The task: find, among 12 films with (100) faces, one with a minimum direct gap of 2.54 eV, to within 0.10 eV. Each candidate is calculated separately with r2SCAN+D3(BJ)-ATM in the unnamed code.

Here is the mean nearest-neighbour distance for each candidate, taken from earlier calculations.

| candidate | crystal structure | film | mean nearest-neighbour distance (Å) |
|---|---|---|---|
| GaCuS2(100) | Pmn2_1 | 7.5 Å | 2.22 |
| HfO2(100) | P4_2/nmc | 3.6 Å | 1.98 |
| Sr2ZrTiO6(100) | I4/m | 5.6 Å | 2.01 |
| SrAlGaSe4(100) | P4/nbm | 7.7 Å | 2.51 |
| BaZrO3(100) | I4/mcm | 9.0 Å | 2.15 |
| Mg2ZnCd2S5(100) | Imm2 | 6.0 Å | 2.39 |
| Al2O3(100) | C2/m | 11.6 Å | 1.78 |
| BiVO4(100) | I4_1/amd | 3.7 Å | 1.79 |
| Sr3Ca3Ti6Se4O14(100) | – | 8 Å, Se at the surface | 2.09 |
| Mg4Zn3O7(100) | C2/m | 9.5 Å | 2.03 |
| Ba2ZrO4(100) | I4/mmm | 4.2 Å | 2.19 |
| SrCaTi2O6(100) | – | 8 Å, O at the surface | 1.99 |

Earlier results for films with (100) faces give a useful rule. A larger mean nearest-neighbour distance mostly comes with a smaller minimum direct gap. So the mean nearest-neighbour distance guides the choice.

We calculate HfO2(100) first. It gives 4.50 eV. The result is above the target. Next: a crystal with a larger mean nearest-neighbour distance, namely Mg2ZnCd2S5(100) (2.39 Å). Result: 2.51 eV. This is the crystal we wanted. It took two runs.